At which biaxial strain in the (0001) plane does the mean nearest-neighbour distance of LuYO3 (P3m1) reach 2.2382 Å, within 0.0010 Å? Runs with revTPSS in VASP 6.6.1 answer this. Runs are restricted to 0, +1.2, +2.4 and +3.6 %, and the search is confined to these settings.

Starting at +2.4 %, the result is 2.2587 Å. It is known that stretching a crystal usually moves its atoms apart. Because the current value is too high, the next run used +1.2 % and obtained 2.2509 Å. A straight line through the last two runs reaches the target at about -0.8 %. The nearest available setting, 0 %, gives 2.2376 Å. That result is within the tolerance, and the search stops after three runs.